Using Quantum ESPRESSO with rev-vdW-DF2, we search for the biaxial strain in the (0001) plane at which the volume per atom of BN (P6_3/mmc) equals 8.987 Å³ within 0.010 Å³. Calculations are possible at -1.5, -1, -0.5 and 0 %, but not at any setting in between.

A first run at -0.5 % yields 8.898 Å³.

The value so far is too low. Since stretching a crystal usually gives it more volume, the next setting should be 0 %, which gives 8.994 Å³. This is within the tolerance, so the search stops here.